Effect of pressure on the band gap of SrTiO3 (cubic perovskite), with a target value in view

The aim is to find the pressure at which SrTiO3 (cubic perovskite) has a band gap of 1.96 eV, to within 0.01 eV. I use PBEsol in VASP. Runs are available at 0, 5, 10 and 20 GPa and at no other settings.

At 0 GPa, the result is 1.81 eV. My first run used the setting at one end of the range, and its result came out too low. That leaves only settings on one side, so I ran 10 GPa next, which gives 1.89 eV. From a straight line through the last two points, the target lies at roughly 18.8 GPa. I use 20 GPa and get 1.96 eV. It matches the target of 1.96 eV within the tolerance. Search complete.

Below are the runs described above, listed from first to last.

```
pressure (GPa)  band gap (eV)
0                        1.81
10                       1.89
20                       1.96
```